Using VASP and PBE, we sought the pressure at which the change in volume per atom of Zr2HfTiO8 (Amm2) comes to -5.16 %, with a tolerance of 0.40 %. The calculations are limited to 4, 8, 12 and 16 GPa.

The run at 4 GPa comes first and gives -2.44 %.

Since the first run was already at an end of the range and came out too high, all remaining settings lie on one side. 12 GPa is next and gives -6.28 %.

A straight line through the last two runs reaches the target near 9.7 GPa. The nearest available setting, 8 GPa, gives -4.49 %.

Neither 8 GPa nor 12 GPa, which are neighbours among the available settings, gives a result within tolerance, although -5.16 % lies between the two. The nearest result is -4.49 %, from 8 GPa. Interpolating linearly gives about 9.5 GPa.

The runs described above, in sequence:

| pressure (GPa) | change in volume (%) |
|---|---|
| 4 | -2.44 |
| 12 | -6.28 |
| 8 | -4.49 |